### Search over pressure for the target volume per atom of SnO2 (rutile)

This search looks for the pressure at which the volume per atom of SnO2 (rutile) comes to 12.00 Å³, within 0.05 Å³, using PET-OMat-S in UPET 0.3.1. The available runs cover 0, 5, 10 and 15 GPa and no other settings.

We start at 5 GPa and obtain 12.28 Å³. The value so far is too high. Since pressure lowers the volume per atom, the search moves to 15 GPa, which gives 11.72 Å³. The last two runs, joined by a straight line, point to roughly 10.0 GPa. At 10 GPa, the nearest available setting, the result is 11.98 Å³. That is within the tolerance, which ends the search after three runs.